# Dependence of the density of Y2GaInSe6 (P-6m2) on pressure

The aim was to find the pressure for which the density of Y2GaInSe6 (P-6m2) equals 5.577 g/cm³ within 0.020 g/cm³. All runs used LDA in CP2K. Calculations are available only at the following settings: 0, 2, 4 and 6 GPa.

The first run, at 0 GPa, gives 5.287 g/cm³.
It is known that pressure raises the density. As the value so far was too low, the search moved to 2 GPa, where the result was 5.437 g/cm³.
Drawing a straight line through the two most recent runs gives an estimate of about 3.9 GPa. The nearest setting available is 4 GPa, which yields 5.575 g/cm³.
This agrees with the target of 5.577 g/cm³ within the tolerance, and the search ends after three runs.

For reference, all calculations are collected below in the sequence in which they were carried out.

| pressure (GPa) | density (g/cm³) |
|---|---|
| 0 | 5.287 |
| 2 | 5.437 |
| 4 | 5.575 |